Target: a volume per atom of 29.327 Å³ ± 0.020 Å³ for SrPbCl4 (R-3m). Setting varied: strain along [11-20] under uniaxial stress. Method: PBE, run in Quantum ESPRESSO. Only the settings 0, +1.5, +3 and +4.5 % are available for runs.

A first run at 0 % yields 29.109 Å³. +3 % is chosen next, because the value is too low and stretching a crystal usually gives it more volume. It gives 29.340 Å³.

The target 29.327 Å³ is met within the tolerance, and the search ends. By interpolation, the setting for exactly 29.327 Å³ is about +2.83 %.